At which strain along [1-100] under uniaxial stress does the density of GeSn4C3 (P3m1) reach 6.352 g/cm³, within 0.004 g/cm³? Calculations with rev-vdW-DF2 in VASP 6.6.1 are used to answer this question. Calculations are available only at the following settings: -1, 0, +1 and +2 %.

A first calculation at 0 % yields 6.375 g/cm³.
It is well established that stretching a crystal usually lowers its density. As the current result was too high, the setting +1 % was the sensible next choice, and it returned 6.354 g/cm³.
The value is acceptably close to 6.352 g/cm³, and no further runs are required.